Among 9 crystals of space group P3m1 that contain selenium, we want the one that reaches a band gap of 0.320 eV, within 0.080 eV. We compute the band gap with TASK in GPAW 26.7.0, one crystal after another. We don't relax the structures in these runs. That step uses r2SCAN, a different method, and happens first. The mean atomic mass is known for each crystal, and we list it below:

| candidate | mean atomic mass (u) |
|---|---|
| Cd6Te3Se2S | 103.94 |
| SnPb5TeSe5 | 139.76 |
| Zn2CdTeSe2 | 88.12 |
| Ge5SnTeSe5 | 83.69 |
| ZnCdSeS | 72.21 |
| Cd2Pb2Te3Se | 137.62 |
| Mg2TeSe | 63.80 |
| Zn6Te3Se2S | 80.42 |
| Hg6Te3Se2S | 148.03 |

For crystals of space group P3m1 that contain selenium, earlier results tell us something useful: when the mean atomic mass is higher, the band gap is mostly smaller. So we let the mean atomic mass steer the search.

Our first calculation, for Mg2TeSe, gives a band gap of 4.080 eV. That is too high, so we pick a crystal with a higher mean atomic mass: Hg6Te3Se2S, at 148.03 u, which gives 0.000 eV. If we draw a straight line through the last two points, the target sits near a mean atomic mass of 141.42 u. The closest remaining candidate is SnPb5TeSe5, at 139.76 u, and it gives 1.123 eV. We stop the search at this point. Every result so far, read together with the search rule, points to a mean atomic mass from 139.76 u to 148.03 u. None of the remaining candidates sits in that interval. Of everything we computed, Hg6Te3Se2S comes closest with 0.000 eV.